Among 11 crystals that contain magnesium, one is sought whose bulk modulus lies within 4.0 GPa of 172.5 GPa. Candidates are calculated one after the other, using MACE-MPA-0 in MACE. Below is the mean nearest-neighbour distance for every candidate. These values were calculated earlier.

<table>
<tr><th>candidate</th><th>mean nearest-neighbour distance (Å)</th></tr>
<tr><td>MgHfO3 (R3c)</td><td>2.05</td></tr>
<tr><td>MgBe3O4 (I-42m)</td><td>1.71</td></tr>
<tr><td>MgHgTeSe (P3m1)</td><td>2.69</td></tr>
<tr><td>Mg2GeSnO6 (Cm)</td><td>1.89</td></tr>
<tr><td>Mg2Sc6C (Fm-3m)</td><td>2.49</td></tr>
<tr><td>MgSc2GeO6 (P2_1/c)</td><td>1.96</td></tr>
<tr><td>Mg3ZnCd2O6 (P1)</td><td>2.02</td></tr>
<tr><td>MgNiF4 (Cmmm)</td><td>2.01</td></tr>
<tr><td>Mg4MnO5 (R-3m)</td><td>2.15</td></tr>
<tr><td>MgMn2GaNi4 (R-3m)</td><td>2.51</td></tr>
<tr><td>MgSiAs2 (Pna2_1)</td><td>2.44</td></tr>
</table>

Within crystals that contain magnesium, the bulk modulus is mostly lower where the mean nearest-neighbour distance is larger. Earlier results show this trend. It guides which candidate comes next.

The search starts with Mg3ZnCd2O6. The result is 95.1 GPa.

Too low. MgBe3O4 is chosen next for its smaller mean nearest-neighbour distance of 1.71 Å. The result is 172.7 GPa.

The search ends with this crystal, after two runs. Its result is within the tolerance.